This search looks for the pressure at which WSe2 (P6_3/mmc) has a lattice parameter a of 3.263 Å, within 0.001 Å. Each run uses GFN1-xTB in tblite. Runs are available only at 0, 0.5, 1, 1.5 and 2 GPa.

The first run, at 0 GPa, gives 3.283 Å. So far the result is too high. Because pressure usually shortens the lattice parameters, the search moved to 1 GPa. That run gave 3.269 Å. The last two runs, joined by a straight line, point to about 1.43 GPa. The next run is at 1.5 GPa, the nearest setting. It gives 3.263 Å. This value lies close enough to the target of 3.263 Å. The search is complete.